At which biaxial strain in the (001) plane does HfTi3O8 (C222) attain a density of 5.31 g/cm³, within 0.01 g/cm³? The question was addressed by a series of PBEsol calculations in CP2K 2026.2. Of all conceivable settings, runs are possible only at -3, -2, -1 and 0 %.

The search was started at 0 %, where a value of 5.22 g/cm³ was obtained. It is known that stretching a crystal usually lowers its density. Because the current value is too low, −1 % was chosen next, and it yielded 5.26 g/cm³. Joining the last two results by a straight line puts the target at roughly −2.2 %. At −2 %, the nearest available setting, the result was 5.31 g/cm³. With this result inside the tolerance, the search was concluded after three runs.